Screening crystals that contain nitrogen for a target effective hole mass

Among 11 crystals that contain nitrogen, one is wanted with an effective hole mass of 0.49 mₑ, give or take 0.03 mₑ. The effective hole mass comes from PW91 calculations in SIESTA 5.4.2, run for one candidate at a time. Before these calculations, all structures had been relaxed with PBEsol. From earlier calculations, the candidates have the following values of band gap.

```
candidate   structure  band gap (eV)
SiGe3Sn2N8         Cm          1.118
SiGe4SnN8         R3m          1.542
Sr3AsN           Pnma          0.735
Si3N4            P31c          4.631
YScAlN3          C2/c          0.526
Mg3AsN           Pnma          1.531
YSc2InN4         Cmme          0.700
YSc2InN4         Cccm          0.746
Al5GaN6          P3m1          3.619
GaInB2N4          I-4          2.847
Sc4AlInN6        C2/m          0.939
```

The choice here is guided by earlier results for crystals that contain nitrogen, where a larger band gap has mostly come with a larger effective hole mass.

Starting with GaInB2N4, the calculation gives 1.11 mₑ.

Too high. Moving to a smaller band gap, the next choice is YScAlN3 (0.526 eV), which yields 0.38 mₑ.

From a straight line through the last two points, the target corresponds to a band gap of roughly 0.876 eV. Among the remaining crystals, Sc4AlInN6 with 0.939 eV comes closest. It gives 0.48 mₑ.

That matches 0.49 mₑ within the tolerance, so this crystal is the one sought, found after three runs.